Among 10 crystals of space group Imm2, one with a mean nearest-neighbour distance of 1.9845 Å (tolerance 0.0300 Å) is sought. Each candidate is calculated separately, SevenNet-l3i5 in SevenNet 0.13.0.

The table lists the mean atomic mass, known beforehand, for each candidate.

```
candidate,mean atomic mass (u)
Na3PN2O6,19
Cd5TeSe2S2,91
Hg5TeSe2S2,135
Ca3Al2GaSb,52
AlGa2Sb3,89
Ta3CN2,97
Ga4InN5,46
Al2GaBi3,125
TaSi2C3,46
Zn5TeSe2S2,68
```

Among crystals of space group Imm2, a higher mean atomic mass has mostly gone with a larger mean nearest-neighbour distance in earlier results. The search uses this to pick candidates.

First candidate: Al2GaBi3, mean nearest-neighbour distance 2.7944 Å. Above target. Next is Ca3Al2GaSb, with a lower mean atomic mass of 52 u: 2.8727 Å. The rule of thumb fails for Ca3Al2GaSb: its result moved away from the target. So mean atomic mass is not the only factor. The search goes on. To bring the value down, Na3PN2O6 is chosen for its lower mean atomic mass (19 u). Result: 1.6211 Å. Below target. Next is Ga4InN5, with a higher mean atomic mass of 46 u: 1.9882 Å. The result is close enough to 1.9845 Å, and the search ends with this crystal.